The task is to find, among 13 crystals that contain sulfur, a crystal whose density is 4.1 g/cm³, within 0.1 g/cm³. Each candidate is calculated in turn with WC as implemented in SIESTA. The mean atomic mass of each candidate is already known and is listed below.

<table>
<tr><th>candidate</th><th>structure</th><th>mean atomic mass (u)</th></tr>
<tr><td>Cd2SeS</td><td>Cm</td><td>83.96</td></tr>
<tr><td>BaCuSF</td><td>P4/nmm</td><td>62.98</td></tr>
<tr><td>SnPb3Se2S2</td><td>Pmm2</td><td>120.30</td></tr>
<tr><td>MnS</td><td>R-3m</td><td>43.50</td></tr>
<tr><td>SnPbTeS</td><td>R3m</td><td>121.39</td></tr>
<tr><td>SrBiAsS6</td><td>P312</td><td>62.65</td></tr>
<tr><td>ZnAg2SnS4</td><td>I-4</td><td>66.01</td></tr>
<tr><td>RbYS2</td><td>R-3m</td><td>59.62</td></tr>
<tr><td>Sn4PbS5</td><td>I4/mmm</td><td>84.23</td></tr>
<tr><td>Zr2HfGeS8</td><td>C222</td><td>57.50</td></tr>
<tr><td>Mg3CdSe2S2</td><td>Pm</td><td>50.92</td></tr>
<tr><td>Pb3SeS2</td><td>P-3m1</td><td>127.45</td></tr>
<tr><td>Ag2AuAsS4</td><td>P-42m</td><td>76.98</td></tr>
</table>

Among crystals that contain sulfur, a higher mean atomic mass has mostly gone together with a higher density in earlier results, and the choice of candidates is guided by this. A first calculation for Pb3SeS2 yields 7.8 g/cm³. With the result above the target, we continue with Zr2HfGeS8, whose mean atomic mass is lower at 57.50 u. It gives 4.1 g/cm³. This value agrees with the target of 4.1 g/cm³ within the tolerance, so this crystal is the one looked for.